## A target minimum direct gap among crystals that contain lead

The aim is to find, among 12 crystals that contain lead, one with a minimum direct gap of 0.797 eV, within a tolerance of 0.100 eV. The calculations use WC in FLEUR MaX-R8.1 and are done one candidate at a time. The atomic positions and cell shapes were taken from a prior relaxation with r2SCAN.

The table below gives the mean atomic mass of every candidate, which is known beforehand.

| candidate | structure | mean atomic mass (u) |
|---|---|---|
| CdPbS2 | P3m1 | 96 |
| Sr2HfPbO6 | Fm-3m | 66 |
| GePb3Te4 | P4/mmm | 151 |
| PbSe | rock salt | 143 |
| HfTiPb2O6 | P4mm | 74 |
| SrTi2PbO6 | P4/mmm | 49 |
| HfTiPb2O6 | Imm2 | 74 |
| CdPb3Se4 | C2/m | 131 |
| SnPb3Te4 | Cmmm | 156 |
| CaZr2PbO6 | Cmmm | 53 |
| CsPbI2Br | P4/mmm | 135 |
| PbClF | P4/nmm | 87 |

In earlier results for crystals that contain lead, the minimum direct gap was mostly smaller when the mean atomic mass was higher. The next candidate is chosen with this in mind. Starting with SnPb3Te4, we obtain 0.360 eV. Too low. Moving to a lower mean atomic mass, the search takes PbSe, at 143 u, which returns 0.269 eV. The rule of thumb fails for PbSe, whose result lies further from the target. So the mean atomic mass is not the only thing that counts. We continue the search. Since the value falls short of the target, CdPb3Se4 was taken next because of its lower mean atomic mass of 131 u. The result is 0.752 eV. The search therefore ends with this crystal.